Picking from single layers by ionisation energy

Here the task is to find, among 10 single layers, a crystal whose ionisation energy is 9.856 eV, with a tolerance of 0.090 eV. Each candidate is calculated separately with HSE06, running VASP. Before these calculations, the structures had been relaxed with another method, namely r2SCAN. For each candidate the band gap is already available from earlier calculations. I list them here.

```
candidate	band gap (eV)
Bi2Sb4Te9	1.1
TiSnS4	0.9
In2PbTe4	0.3
Sc2Ge2S5	1.4
CuF2	4.9
Sc2Pb2S5	1.2
Zn3CdBr8	4.7
Sc2Sn2S5	0.6
Pt2SnSe6	1.8
HfSn3Se2S6	1.3
```

Earlier results for single layers show that those with a larger band gap mostly have a higher ionisation energy. I use this to guide my choice.

Starting with Sc2Sn2S5, I get 5.853 eV. That is too low, so I turn to a crystal with a larger band gap: CuF2, at 4.9 eV. It gives 9.845 eV. The crystal I was looking for is CuF2, with 9.845 eV.